### Choosing the pressure at which ZrN (rock salt) attains a required lattice parameter a

This section looks for the pressure at which the lattice parameter a of ZrN (rock salt) comes to 4.5543 Å (to within 0.0040 Å). The calculations use optB88-vdW in VASP. Calculations can be run only at the following settings: 0, 4, 8 and 16 GPa.

The search starts at 0 GPa. The result there is 4.5971 Å.

So far the result is too high. Given that pressure usually shortens the lattice parameters, the setting on the side indicated is 4 GPa, and it yields 4.5736 Å.

The last two points, joined by a straight line, reach the target at about 7.3 GPa. The closest available setting, 8 GPa, gives 4.5518 Å.

Since this is close enough to 4.5543 Å, the search ends at this point.

The table below lists every run described above, in the order in which it was carried out.

```
pressure (GPa)   a (Å)
0               4.5971
4               4.5736
8               4.5518
```